Among 12 crystals that contain sulfur, we looked for one with a density of 2.55 g/cm³, within 0.20 g/cm³. The density was calculated with LAK in VASP 6.6.1, candidate by candidate.

The mean atomic mass was already known for every candidate. It is listed below.

| candidate | structure | mean atomic mass (u) |
|---|---|---|
| PtS | rock salt | 114 |
| CdHg2S3 | P3m1 | 102 |
| KLiSO | P3m1 | 24 |
| CsLiSO | P3m1 | 47 |
| SnS2 | Fd-3m | 61 |
| CsPt2S3 | R-3m | 103 |
| Li3VS4 | P-43m | 25 |
| CsLuS2 | R-3m | 93 |
| GaCuS2 | P3m1 | 49 |
| RbLiSO | P3m1 | 35 |
| NaLiSO | P3m1 | 19 |
| ZrS | NiAs type | 62 |

We relied on a trend seen in crystals that contain sulfur. Where the mean atomic mass was higher, the density was mostly higher too. The next candidate was picked on that basis.

1. The first candidate was NaLiSO. Its density came out as 1.99 g/cm³.
2. Too low. The next candidate needed a higher mean atomic mass. Li3VS4 had 25 u and gave 1.61 g/cm³.
3. This time the rule of thumb failed. Li3VS4 was further from the target. So mean atomic mass was not all that counted, and we continued. Since the value is too low, the next candidate should have a higher mean atomic mass. RbLiSO (35 u) is chosen and gives 2.56 g/cm³.

This crystal met the target of 2.55 g/cm³. The search ended.